## The elastic constant C11 of crystals with the half-Heusler structure and the selection of a candidate

Calculations with PET-OMAD-S in UPET are used, one candidate at a time, to find which of 11 crystals with the half-Heusler structure has an elastic constant C11 of 71.56 GPa to within 7.00 GPa.

From earlier calculations, the mean nearest-neighbour distance is available for every candidate. These values appear in the table that follows.

| candidate | mean nearest-neighbour distance (Å) |
|---|---|
| TiRhSb | 2.6266 |
| LiInSi | 2.6873 |
| VRuSi | 2.4471 |
| ZnAgSb | 2.7467 |
| MgAgSb | 2.8014 |
| LiAlSi | 2.5541 |
| ZrAlAu | 2.7081 |
| TiIrSb | 2.6495 |
| AlCuGe | 2.5219 |
| NbRhSi | 2.5298 |
| MgPdSb | 2.7135 |

Among crystals with the half-Heusler structure, a larger mean nearest-neighbour distance has mostly gone with a lower elastic constant C11 in earlier results, and the choice of candidates follows this.

A first calculation for AlCuGe yields 84.78 GPa.

Next comes NbRhSi, chosen for its larger mean nearest-neighbour distance of 2.5298 Å because the last result was too high, and it yields 277.82 GPa.

The result for NbRhSi moved away from the target, against the rule of thumb, so mean nearest-neighbour distance is not all that counts. The search continues. With the value too high, MgAgSb follows, having a larger mean nearest-neighbour distance of 2.8014 Å. It gives 69.17 GPa.

This crystal is therefore the one that was sought.